### Which of the crystals that contain tungsten reaches the wanted formation energy

Among 14 crystals that contain tungsten, the one with a formation energy of -2.41 eV/atom, within 0.10 eV/atom, was sought by calculating one candidate after another with PBE in VASP.

Each candidate's mean atomic mass, available before the search, appears in the table below.

| candidate | mean atomic mass (u) |
|---|---|
| TiTaW2Si4 (Pmm2) | 88.60 |
| Rb2WI6 (Fm-3m) | 124.02 |
| Ta3W3N4 (P4mm) | 115.04 |
| Ta2NbWO8 (P2/m) | 63.89 |
| NbWSi2 (Pmc2_1) | 83.23 |
| Ta2W3CN4 (P3m1) | 98.15 |
| Hf2Ta3WC6 (C2) | 96.31 |
| WMo (R-3m) | 139.90 |
| WGe (P2_13) | 128.24 |
| Ni4RuW10 (P4_2/mnm) | 144.95 |
| ZrWO4 (Pc) | 56.51 |
| HfWSi4 (Amm2) | 79.11 |
| TiRu2W (Pmma) | 108.46 |
| ZrWSi (P-62m) | 101.05 |

Among crystals that contain tungsten, a higher mean atomic mass has mostly gone along with a higher formation energy in earlier results, which served as a guide in this search.

1. The search begins with Hf2Ta3WC6, which gives a formation energy of -0.66 eV/atom.
2. To bring the value down, the search moves to a lower mean atomic mass and takes Ta2NbWO8 (63.89 u), which gives -2.38 eV/atom.

This is the crystal that was sought, and the search ends here.